Tuning the mean nearest-neighbour distance of MgZn5O6 (C222) by biaxial strain in the (010) plane

To establish the biaxial strain in the (010) plane at which the mean nearest-neighbour distance of MgZn5O6 (C222) equaled 1.9655 Å to within 0.0005 Å, a series of PET-OMAD-S calculations was run in UPET. Only the settings -1.6, -0.8, 0, +0.8 and +1.6 % were available for the calculations.

The first run, at 0 %, gave 1.9709 Å. It is known that stretching a crystal usually moves its atoms apart. As the current value was too high, -1.6 % was tried next and yielded 1.9654 Å. The target of 1.9655 Å was thus met within the tolerance, and no further runs were made. Interpolating between the runs gave about -1.571 % as the setting for exactly 1.9655 Å.